Crystals that contain indium screened for volume per atom

The question is which of 10 crystals that contain indium has a volume per atom of 19.07 Å³, within 0.70 Å³. I calculated the volume per atom for one candidate at a time, with SevenNet-0 in SevenNet 0.13.0. The candidates and their known mean atomic mass:

```
candidate              mean atomic mass (u)
In2SbP (R3m)                             96
Al3In (Cu3Au type)                       49
YAlIn2N4 (Pmm2)                          50
GaInO2 (P3m1)                            54
InFe2Co4Si (R-3m)                        61
GaInSbAs (I2_12_12_1)                    95
YV2InO8 (I-4)                            36
Al3Ga3In2N8 (Cm)                         39
YNbInC (P6_3mc)                          77
InAuS (Cmme)                            115
```

Earlier results tell us something about crystals that contain indium. When the mean atomic mass is higher, the volume per atom is mostly larger too. I relied on that.

YV2InO8 came first. Its volume per atom is 11.88 Å³.

The value is too low. Next came InFe2Co4Si, with a higher mean atomic mass of 61 u. That gives 12.16 Å³.

This falls short. YNbInC has a higher mean atomic mass, 77 u, so I tried it next. It gives 18.59 Å³.

That settles it, after three runs in total.